Aim: find the biaxial strain in the (010) plane at which the volume per atom of ZrTiPb2O6 (Pmm2) reaches 13.722 Å³, within 0.020 Å³. Calculations with PBEsol in the unnamed code answer this. Runs are possible only at 0, +0.75, +1.5 and +2.25 %.

Run 1 is at +1.5 %. It gives 13.855 Å³. The value is too high. We know that stretching a crystal usually gives it more volume. So we move to +0.75 %. The result is 13.720 Å³. The result is close enough to the target. No further run is needed.